Matching a set minimum direct gap within crystals of three elements

The aim is to find, among 17 crystals of three elements, one with a minimum direct gap of 3.801 eV, within 0.100 eV. Candidates are calculated one by one with LDA in VASP 6.6.1. Earlier calculations give the volume per atom of each candidate:

| candidate | structure | volume per atom (Å³) |
|---|---|---|
| TaVO5 | Pm | 11.9 |
| KNbO3 | R3m | 12.8 |
| Zr3HfSe8 | P-43m | 22.7 |
| NbCuO3 | R-3c | 10.7 |
| NaNbO3 | Pna2_1 | 11.4 |
| AgBiTe2 | R3m | 34.9 |
| LuAuO2 | P6_3/mmc | 15.0 |
| OsSbSe | P2_1/c | 19.6 |
| HfGeO4 | I-4m2 | 12.0 |
| ZrHfO4 | P2_1 | 11.2 |
| Si3GeC2 | Cmc2_1 | 13.0 |
| ZrHfO4 | P-4m2 | 10.7 |
| Zr5SiN8 | I-4 | 12.7 |
| LiMgAs | half-Heusler | 18.8 |
| CaSnO3 | cubic perovskite | 12.7 |
| B3SbAs2 | Imm2 | 14.7 |
| GaAlAs2 | P-4m2 | 22.3 |

In earlier results for crystals of three elements, the minimum direct gap is mostly smaller when the volume per atom is larger. This is used to choose the next candidate.

First calculated: KNbO3, at 2.515 eV. The value is below the target, so ZrHfO4 (P-4m2) comes next. Its volume per atom, 10.7 Å³, is smaller, and its result is 4.288 eV. A straight line through the last two results puts the target at a volume per atom of about 11.3 Å³. Of the remaining candidates, NaNbO3 comes nearest, with 11.4 Å³. It gives 2.370 eV. To bring the value up, ZrHfO4 (P2_1) is taken next, with a smaller volume per atom of 11.2 Å³. It gives 3.751 eV. This is the crystal sought, and the search ends.